**Finding the biaxial strain in the (0001) plane that gives CsKSnH6O6 (R3) a chosen volume per atom**

The target is a volume per atom of 11.75 Å³ for CsKSnH6O6 (R3). A deviation of up to 0.01 Å³ is acceptable. We change the biaxial strain in the (0001) plane and calculate with r2SCAN in VASP. Only the following settings can be chosen for a run: 0, +1, +2 and +3 %.

Our starting point is +3 %. There the calculation gives 11.78 Å³.

The current value is too high. Here the physics helps, since stretching a crystal usually gives it more volume. The next setting is therefore +1 %. It gives 11.70 Å³.

A linear estimate from the last two runs points to about +2.3 %. We cannot use that exact value. The closest setting is +2 %, and it gives 11.75 Å³.

This value lies within the tolerance. The search ends after three runs.